The question is which of 11 crystals of three elements has an elastic constant C13 of 114.60 GPa, to within 2.00 GPa. Candidates are calculated one after the other with PBEsol in GPAW.

The table below lists the volume per atom for each candidate. These values come from earlier calculations.

| candidate | structure | volume per atom (Å³) |
|---|---|---|
| K4ZnAs2 | R-3m | 35.301 |
| SiGe2Sn | P-4m2 | 24.714 |
| Al2SbP | P-4m2 | 24.491 |
| MgZnSe2 | P-6m2 | 23.133 |
| Al2InAs3 | P3m1 | 24.570 |
| CaLiSb | P4/nmm | 24.375 |
| MgMnTe2 | P3m1 | 31.834 |
| CuAsS2 | P3m1 | 17.784 |
| Cs2NaF3 | P-3m1 | 21.334 |
| Al2CuPt | P-6m2 | 14.277 |
| KTlI2 | P-3m1 | 42.038 |

Among crystals of three elements, a larger volume per atom mostly goes with a smaller value of the elastic constant C13, according to earlier results. The search uses this relation.

1. K4ZnAs2 is calculated first. The result is 7.46 GPa.
2. The target lies above this value. The next crystal should have a smaller volume per atom, and CuAsS2, at 17.784 Å³, is chosen. Its result is 63.95 GPa.
3. The result is below the target. Moving to a smaller volume per atom leads to Al2CuPt, whose volume per atom is 14.277 Å³. The calculation gives 114.77 GPa.

With this result the sought crystal is found. The search is complete.